Finding the share of Ga replaced by Al that gives GaInN2 (Cm) the wanted density

For GaInN2 (Cm), the density should come to 6.386 g/cm³, within 0.070 g/cm³, and the task is to find the share of Ga replaced by Al that does this. Calculations are made with PBEsol in VASP. Runs are possible only at the following settings: 0, 33.3, 66.7 and 100 %.

Starting at 66.7 %, the calculation gives 5.888 g/cm³. That is too low. With one run it is not yet clear which way to go, so a second run is made at 100 %. It gives 5.502 g/cm³. A linear estimate from the last two points puts the target near 24 %. I run at 33.3 %, the closest setting, and get 6.255 g/cm³. Still short of the target in the same direction. The run at 0 % gives 6.619 g/cm³. Result: no suitable setting. 0 % and 33.3 % are adjacent, and the target of 6.386 g/cm³ falls between their values, though neither is within the tolerance. Of the two, 33.3 % is closer, giving 6.255 g/cm³. Linear interpolation suggests the target would be met at about 21 %.